The volume per atom of SiGe3Sn2 (P3m1) should come to 26.72 Å³, give or take 0.05 Å³. We vary the biaxial strain in the (0001) plane and compute the volume per atom with GFN1-xTB in tblite 0.8.0. We can only run the calculations at -1, 0, +1 and +2 %.

At +2 %, the first run gives 27.03 Å³.

The value so far is too high. Since stretching a crystal usually gives it more volume, the next setting is +1 %. It gives 26.69 Å³.

The value is close enough. The search ends after two runs.